Goal: a bulk modulus of 95.37 GPa, within 7.00 GPa, among 10 crystals of space group C2/m. The bulk modulus comes from PET-OMat-S calculations in UPET 0.3.1, one candidate at a time.

For each candidate, the table below lists the volume per atom from earlier calculations.

```
candidate   volume per atom (Å³)
Ti3V3C2N4                    9.4
CdPb5S6                     26.1
Cd4Co3                      17.1
Al2NiAg                     14.6
Ta5WC6                      11.1
Ni3RuN                      10.8
TiTa4NbC4                   12.7
ZnNiPt2                     14.1
Hf6TaB7                     13.8
Co2NiSn2S2                  16.0
```

For crystals of space group C2/m, those whose volume per atom is larger have mostly had a bulk modulus that is lower, according to earlier results. That guides which candidate comes next.

The first candidate is Ti3V3C2N4, and its bulk modulus comes out as 258.05 GPa. The result is above the target. I turn to a crystal with a larger volume per atom, Cd4Co3 (17.1 Å³), which gives 81.89 GPa. A linear estimate from the last two results gives a volume per atom of about 16.5 Å³. The closest remaining candidate is Co2NiSn2S2 (16.0 Å³). Its result is 91.54 GPa. This is the crystal that was looked for, so the search ends here.